Which of 11 crystals that contain titanium has a minimum direct gap of 3.551 eV, within 0.080 eV? The minimum direct gap is calculated for one candidate at a time with PBE in GPAW 26.7.0.

Candidates and their formation energy, from prior calculations:

```
candidate,formation energy (eV/atom)
ZrTiO4 (Pc),-3.2165
Hf3TiO8 (I-42m),-3.3119
Mg2TiSnO6 (P4mm),-2.2240
BaCaTi2O6 (Imm2),-3.0555
Mg2HfTiO6 (P4/mmm),-2.4919
TiGeO3 (P4mm),-2.1692
ZrTiSn2O6 (P4mm),-2.3475
Sr2TiSnO6 (Pmm2),-2.6393
Ti3Si3N8 (Pm),-1.0690
BaTiO3 (cubic perovskite),-3.0565
Ti5SnN8 (R-3m),-0.9674
```

Among crystals that contain titanium, a higher formation energy mostly goes with a smaller minimum direct gap, according to earlier results. The search uses this.

Starting with Mg2HfTiO6 gives a minimum direct gap of 1.082 eV.

The result falls short of the target. Next is a crystal with a lower formation energy, Hf3TiO8 (−3.3119 eV/atom), which gives 3.513 eV.

This is the crystal that was looked for, after two runs.